Which of 13 films with (311) faces comes to a surface energy of 1.524 J/m², give or take 0.070 J/m²? To find out, MEAM calculations in LAMMPS are run for one candidate at a time. The table below lists the mean nearest-neighbour distance for each candidate, taken from earlier calculations.

\begin{tabular}{lrrr}
\hline
candidate & crystal structure & film & mean nearest-neighbour distance (Å) \\
\hline
CoCu2(311) & fluorite & 6.6 Å & 2.377 \\
Cu3Pt(311) & Cu3Au type & 5.5 Å & 2.521 \\
MnNi3(311) & Cu3Au type & 5.3 Å & 2.449 \\
Ir(311) & fcc & 3.5 Å & 2.712 \\
Rh(311) & fcc & 4.6 Å & 2.683 \\
Pd(311) & fcc & 3.5 Å & 2.642 \\
NiCu2(311) & fluorite & 11.4 Å & 2.359 \\
Co(311) & fcc & 13.8 Å & 2.451 \\
AlNi3(311) & Cu3Au type & 6.4 Å & 2.460 \\
Pt(311) & fcc & 4.7 Å & 2.591 \\
V(311) & bcc & 6.8 Å & 2.414 \\
Cu3Pd(311) & Cu3Au type & 6.6 Å & 2.485 \\
Fe3Pt(311) & Cu3Au type & 5.5 Å & 2.531 \\
\hline
\end{tabular}

For films with (311) faces, earlier calculations indicate that where the mean nearest-neighbour distance is larger, the surface energy is mostly higher as well. This trend steers the search. The first candidate is Pt(311), with a calculated surface energy of 2.063 J/m². To bring the result down, a crystal with a smaller mean nearest-neighbour distance is needed, and Cu3Pt(311), with a mean nearest-neighbour distance of 2.521 Å, gives 1.687 J/m². A linear estimate through the previous two points places the target at a mean nearest-neighbour distance near 2.491 Å. Of the untried candidates, Cu3Pd(311) with 2.485 Å lies closest and comes out at 1.531 J/m². With this the result falls inside the tolerance, which identifies the crystal that was looked for.